Problem: determine the biaxial strain in the (0001) plane that gives GaGe2BiTe5 (P3m1) a density of 7.22 g/cm³ ± 0.02 g/cm³. Method: LDA, as run in CP2K 2026.2. The setting can take only the values -4.5, -3, -1.5 and 0 %, and each run uses one of these.

Starting at 0 %, the calculation gives 7.09 g/cm³. So far the value is too low. It is known that stretching a crystal usually lowers its density. The search therefore moves to -1.5 %, with the result 7.21 g/cm³. The target is reached within the tolerance after two runs, and the search ends here.